# Candidates for a given minimum direct gap from crystals of three elements

This search covers 15 crystals of three elements. The target is a minimum direct gap of 4.5 eV, within 0.2 eV. PBEsol calculations in VASP are run for one candidate at a time.

Earlier calculations give the formation energy for every candidate. The following table lists them.

| candidate | structure | formation energy (eV/atom) |
|---|---|---|
| SnCO4 | P2_1 | −1.310 |
| Pb2SeS | C2/m | −0.541 |
| Nb2PbO6 | R3 | −2.480 |
| Y3ScO6 | R-3 | −3.697 |
| Mg2ZrO4 | Imma | −3.060 |
| KBaF3 | cubic perovskite | −2.917 |
| ZnPt3O6 | Cmmm | −0.805 |
| Al4BiSb3 | Cm | −0.048 |
| CsKS | P4/nmm | −1.066 |
| Hf3Si3N8 | P31c | −1.323 |
| LaTaO4 | C2/m | −3.219 |
| Be3CdO4 | Pm | −2.180 |
| BaSnO2 | P2_1/c | −2.076 |
| Si3GeO8 | P321 | −2.570 |
| LiTaSe2 | P6_3/mmc | −1.053 |

Within crystals of three elements, the formation energies and minimum direct gaps from earlier results mostly move in opposite directions. A higher formation energy thus points to a smaller minimum direct gap. This guides which candidate is tried next. We start with Be3CdO4. The calculation gives 1.7 eV. The value is below the target. The next candidate needs a lower formation energy. Y3ScO6 has −3.697 eV/atom and gives 4.6 eV. This crystal meets the requirement. The search ends after two runs.